For TiSi (Cmmm), the share of Ti replaced by Ta is varied until the calculated density equals 9.213 g/cm³ within 0.300 g/cm³. All runs use PBE in VASP 6.6.1. Only the following settings can be evaluated: 0, 25, 50, 75 and 100 %.

The first run, at 0 %, gives 4.325 g/cm³. The first run used the setting at one end of the available range, and its result was too low. Only settings on one side therefore remain, and the next run uses 50 %. It gives 7.741 g/cm³. A linear estimate from the last two runs places the target near 72 %. The run is therefore made at 75 %, the closest available setting, and gives 9.359 g/cm³. The result is close enough to the target, and the search stops after three runs.